Search for the thickness of a film with (110) faces that gives MgO (rock salt) a target band gap

The question is at which thickness of a film with (110) faces the band gap of MgO (rock salt) reaches 1.8 eV, within 0.1 eV. Calculations with LAK in VASP answer it. Each crystal structure was first relaxed with PBEsol. The present values were calculated afterwards. Calculations can be performed at 4.5, 7.4, 10.4 and 13.4 Å and at no other setting.

Run 1: 13.4 Å. Result: 2.6 eV. Step one took the extreme setting. The value came out too high. This leaves settings on a single side. 7.4 Å is chosen next. The result is 2.4 eV. The last step went the right way but not far enough. The next run is at 4.5 Å, further on. It gives 1.8 eV. This lies within the tolerance. The search ends after three runs.